Here's a search through 8 crystals of space group R3m that contain selenium for a net spin moment per atom of 0.994 μB (tolerance 0.030 μB). Each net spin moment per atom is a PBEsol calculation in VASP 6.6.1, done one candidate at a time.

Here is the mean nearest-neighbour distance for each candidate, taken from earlier calculations:

| candidate | mean nearest-neighbour distance (Å) |
|---|---|
| CdCoSe2 | 2.3913 |
| FeCuTeSe | 2.5508 |
| CaMnSeS | 2.6805 |
| Co3Sn2TeSe | 2.4178 |
| CrAgSe2 | 2.5061 |
| MnGeTeSe | 2.7521 |
| CrCuSe2 | 2.3847 |
| FeBiSe3 | 2.4531 |

What helps here is that, in earlier results for crystals of space group R3m that contain selenium, a larger mean nearest-neighbour distance has mostly come with a larger net spin moment per atom. So the mean nearest-neighbour distance can guide which one to check.

Starting with CdCoSe2, the calculated net spin moment per atom is 0.478 μB. Too low means going to a larger mean nearest-neighbour distance. For FeCuTeSe (mean nearest-neighbour distance 2.5508 Å) the result is 0.666 μB. Since the result is below the target, I picked a crystal with a larger mean nearest-neighbour distance, CaMnSeS with 2.6805 Å, and got 1.248 μB. After three runs, I have to report that the search came up empty. The results and the search rule both point to a mean nearest-neighbour distance somewhere between 2.5508 Å and 2.6805 Å, and there's no untried candidate in that interval. CaMnSeS's value of 1.248 μB was the nearest we got.